Calculations with MACE-MPA-0, run in MACE 0.3.16, are used here to find the biaxial strain in the (110) plane that brings the strain normal to the plane of CoSi (P2_13) to 1.7 % within 0.3 %. The calculations can only be run at a fixed set of settings: -3, -1.5, +1.5 and +3 %.

The search opens at −3 %, with a result of 2.6 %. The result so far is too high, and physics points the way: a crystal that is stretched in a plane usually gets thinner across it. Moving accordingly to +1.5 % gives −1.1 %.

The last two points, joined by a straight line, suggest about −1.9 %. Taking the nearest setting, −1.5 %, the result is 1.2 %. The two neighbouring settings −3 % and −1.5 % straddle the target of 1.7 %, but neither result is close enough to count. The smaller miss belongs to −1.5 %, with 1.2 %. Joining the two results with a straight line puts the target at about −2.0 %.